# Searching among crystals of four elements for a target Young's modulus

Among 11 crystals of four elements, we search for one with a Young's modulus of 70.32 GPa within 3.00 GPa, calculating each candidate separately with r2SCAN in GPAW. Values of mean nearest-neighbour distance from earlier calculations are collected for all candidates in the following table.

```
candidate,structure,mean nearest-neighbour distance (Å)
GaIn2Sb2As,Imm2,2.62
Mg2SiGeP4,I-4,2.34
Sn3TeSeS,P3m1,2.90
Cs2NaYCl6,Fm-3m,2.87
CsKMgTe2,P-4m2,3.21
InCd2CuS4,I-42m,2.40
Be2SiGeAs4,I-4,2.29
Al2CuAsSe2,I-4m2,2.43
Mg2AlCuTe4,I-42m,2.67
Na2CdSiS4,I-42m,2.34
GaAuHg2Te4,I-4,2.71
```

For crystals of four elements, earlier results show that a larger mean nearest-neighbour distance mostly goes with a lower Young's modulus, and the choice of candidates followed this trend.

The first calculation, for Mg2AlCuTe4, gives 48.01 GPa. Too low, so a crystal with a smaller mean nearest-neighbour distance is tried: Al2CuAsSe2, at 2.43 Å, which gives 88.87 GPa. A straight line through the last two results suggests a mean nearest-neighbour distance near 2.54 Å. Of those remaining, GaIn2Sb2As (2.62 Å) is closest, and it gives 70.30 GPa. This crystal meets the target within the tolerance, which ended the search after three runs.